Which of 12 crystals that contain zinc has a minimum direct gap of 2.703 eV, within 0.100 eV? The search answers this by calculating one candidate at a time with HISS in the unnamed code. The candidates and their known mean atomic mass are listed below.

| candidate | structure | mean atomic mass (u) |
|---|---|---|
| ZnCd3Te4 | P3m1 | 114 |
| ScZnCuSe3 | Cm | 68 |
| ZnCu2GeSe4 | I-42m | 73 |
| Zn2AlAgTe4 | I-42m | 97 |
| ZnPbP2 | I-42d | 84 |
| Cu2ZnSnSe4 | I-4 | 78 |
| Cu2ZnSnS4 | I-4 | 55 |
| ZnS | zinc blende | 49 |
| ZnS | rock salt | 49 |
| ZnS | R3m | 49 |
| Zn2HgSe3 | I2_12_12_1 | 95 |
| Zn2SiSnO6 | R3 | 37 |

Within crystals that contain zinc, the minimum direct gap is mostly smaller where the mean atomic mass is higher. This rule from earlier results directs the search.

The search starts with ZnS (zinc blende). The result is 3.930 eV. This is above the target. The next crystal is ScZnCuSe3, whose mean atomic mass of 68 u is higher. It gives 2.678 eV. This value is close enough to the target. No further crystal is checked.